# Which of the crystals that contain sulfur has the desired transverse speed of sound

Which of 13 crystals that contain sulfur has a transverse speed of sound of 1.617 km/s, within 0.040 km/s? To answer this, r2SCAN+rVV10 calculations are run in VASP 6.6.1 on one candidate after another. Earlier calculations give the volume per atom for each candidate, as shown in the following table.

| candidate | structure | volume per atom (Å³) |
|---|---|---|
| CdS | rock salt | 20.13 |
| SnS | rock salt | 24.14 |
| SnS | NiAs type | 24.43 |
| PbS | rock salt | 26.08 |
| ScS | NiAs type | 17.94 |
| MgCdSeS | Pmm2 | 25.40 |
| SnS2 | I-42d | 26.91 |
| CdS | zinc blende | 25.14 |
| PbS | NiAs type | 26.59 |
| Cd2SeS | P-4m2 | 26.84 |
| Cd4Se3S | P3m1 | 27.73 |
| WS2 | Pa-3 | 17.00 |
| MgCdHgS3 | P3m1 | 24.42 |

The choice was guided by a trend seen in earlier results for crystals that contain sulfur, namely that a larger volume per atom mostly comes with a lower transverse speed of sound. Starting with WS2, the calculated transverse speed of sound is 2.830 km/s. The value exceeds the target, and the search therefore moves to a larger volume per atom. For SnS (rock salt), with a volume per atom of 24.14 Å³, the result is 2.558 km/s. Since the result lies above the target, the next candidate should have a larger volume per atom. This is Cd4Se3S, with 27.73 Å³, and its calculation gives 1.630 km/s. Since this lies within the tolerance, the crystal in question is the one sought, and the search stops after three runs.